Target: a mean nearest-neighbour distance of 2.2608 Å for V2CuS4 (spinel), within 0.0030 Å. The setting varied is pressure, and the mean nearest-neighbour distance is calculated with PET-OMat-S using UPET 0.3.1. Runs are available only at 0, 1.5, 3, 4.5 and 6 GPa.

At 4.5 GPa, the starting point, the result is 2.2450 Å. The value so far is too low. Since pressure usually brings the atoms closer together, the next run moves to 3 GPa, which gives 2.2595 Å. The result meets the target (2.2608 Å) within tolerance. Search complete.